### A crystal with a target effective hole mass from a set of crystals of four elements

The aim is to find which of 12 crystals of four elements has an effective hole mass of 0.23 mₑ, within 0.02 mₑ. The effective hole mass is calculated with PBEsol in PySCF, one candidate at a time. All structures had been relaxed with PBE before these calculations. Each candidate's band gap, as obtained in earlier calculations, is given in the table.

| candidate | band gap (eV) |
|---|---|
| La2Te2BrCl (P2_1/c) | 0.63 |
| Al4SbAsP2 (Pmm2) | 0.45 |
| Ca2CdHgS4 (P3m1) | 0.78 |
| Al4SbAsP2 (Amm2) | 0.42 |
| Sc2Al3In3N8 (Cmm2) | 1.50 |
| CdPb5Se2S4 (C2/m) | 0.74 |
| Cs2KScH6 (Fm-3m) | 2.57 |
| Zn2CdHgS4 (P3m1) | 0.53 |
| HfTiPb2O6 (R3m) | 2.55 |
| Ge3SnTe2S2 (Pm) | 0.55 |
| La2Te2BrCl (Pmc2_1) | 0.60 |
| GeSn2Te2Se (P3m1) | 0.37 |

For crystals of four elements, earlier results show band gaps and effective hole masses rising together in most cases, and the choice of candidates follows this. We start with Ca2CdHgS4, which gives 0.33 mₑ. Since the value exceeds the target, Al4SbAsP2 (Pmm2) follows, with a smaller band gap (0.45 eV) and a result of 0.35 mₑ. The result for Al4SbAsP2 (Pmm2) moved away from the target, against the rule of thumb, so the band gap does not decide alone. The search continues. To lower the result, GeSn2Te2Se is chosen for its smaller band gap of 0.37 eV. It gives 0.17 mₑ. Too low, so we move to a larger band gap: Al4SbAsP2 (Amm2), with 0.42 eV, gives 0.25 mₑ. This is within tolerance of the target, 0.23 mₑ, so this crystal is the one sought. The search took four runs.